The task is to find the thickness of a film with (11-20) faces giving TaN (WC type) a density of states near the Fermi level of 0.53 states/eV per atom, to within 0.01 states/eV per atom. Runs are done with optB86b-vdW in VASP 6.6.1. Structures come from an earlier relaxation with PBEsol. Runs are possible only at 4.4, 5.9, 7.3 and 8.8 Å.

The first result, at 5.9 Å, is 0.56 states/eV per atom. This is too high, and one run does not show which way to go, so a second run follows at 4.4 Å. It gives 1.08 states/eV per atom. The change went the wrong way. Going to the other side, at 8.8 Å, gives 0.51 states/eV per atom. Between 5.9 Å and 8.8 Å lies the target, so we run at 7.3 Å. It gives 0.53 states/eV per atom. The target, 0.53 states/eV per atom, is met within tolerance. Search complete.